# Biaxial strain in the (0001) plane and the minimum direct gap of HfSeS (P-3m1)

This part of the data set records a search for the biaxial strain in the (0001) plane that brings the minimum direct gap of HfSeS (P-3m1) to 1.29 eV, to within 0.01 eV, using calculations with r2SCAN+rVV10 in the unnamed plane-wave code. Runs can be carried out at -1.5, 0, +1.5 and +3 % and at no other settings.

The first run, at +3 %, gives 1.46 eV. The search began at one end of the settings, where the result turned out too high. Only one direction was left open after that, and the following run, at 0 %, gave 1.29 eV. That result lies close enough to the target of 1.29 eV, and no further runs were needed.